Here is how I searched 13 crystals of two elements for an elastic constant C12 of 58 GPa, to within 5 GPa. Each candidate was calculated separately with PET-OMat-S in UPET. The table below lists the volume per atom of each candidate, which I took from earlier calculations.

| candidate | volume per atom (Å³) |
|---|---|
| LuHg (CsCl type) | 24.231 |
| Ru2W (P-3m1) | 14.907 |
| GdIn (CsCl type) | 27.509 |
| MnS2 (Fd-3m) | 18.374 |
| Si7Sn (P-4m2) | 22.053 |
| NiO (rock salt) | 9.429 |
| Mg3Sb2 (P-3m1) | 26.546 |
| FeO (rock salt) | 10.590 |
| FeRu3 (P6_3/mmc) | 12.926 |
| NbMo (CsCl type) | 16.927 |
| GeSb (rock salt) | 24.760 |
| Al2Re (P6_3/mmc) | 16.561 |
| Sc3N2 (R-3m) | 14.380 |

The choice was guided by earlier results on crystals of two elements: those with a larger volume per atom mostly have a lower elastic constant C12.

The first crystal I calculated was Ru2W, which gave 257 GPa.

Too high. Next I took Mg3Sb2, whose volume per atom is larger (26.546 Å³), and got 38 GPa.

Following a straight line through the last two results, the target lies at a volume per atom of about 25.483 Å³. The nearest crystal left is GeSb (24.760 Å³), and its result was 36 GPa.

This didn't follow the rule: GeSb took me further from the target. Evidently volume per atom doesn't decide everything, so I continued. As the last result was too low, the search moved to a smaller volume per atom and took LuHg (24.231 Å³), giving 56 GPa.

So this is the crystal I was looking for, and I stopped after four runs.